## Adjusting pressure to reach a chosen mean nearest-neighbour distance in Si7Ge3 (Imm2)

The mean nearest-neighbour distance of Si7Ge3 (Imm2) should come to 2.353 Å (tolerance 0.002 Å). The pressure is varied, and each setting is calculated with PBEsol in the unnamed plane-wave code. Runs can be done only at 0, 2, 4 and 6 GPa.

The first setting tried is 0 GPa, which gives 2.370 Å.

Pressure usually brings the atoms closer together. With the value too high, that points to 2 GPa as the next setting. Result: 2.353 Å.

That is within the tolerance of the target, so the search stops here.